# Adjustment of pressure to reach a set volume per atom for YAl7N8 (P4/mmm)

For YAl7N8 (P4/mmm), the pressure giving a volume per atom of 9.184 Å³, to within 0.009 Å³, was sought through a series of calculations with PBEsol in VASP 6.6.1. At no setting other than 0, 1.5, 3 and 4.5 GPa was a run possible.

The search began at 0 GPa, where the calculation gave 9.307 Å³. The value so far was too high. Since pressure lowers the volume per atom, the next run used 1.5 GPa, which gave 9.246 Å³. A linear estimate from the last two runs gave about 3.0 GPa, and the calculation was therefore made at 3 GPa, the nearest setting, yielding 9.187 Å³. This met the tolerance, and the search stopped after three runs.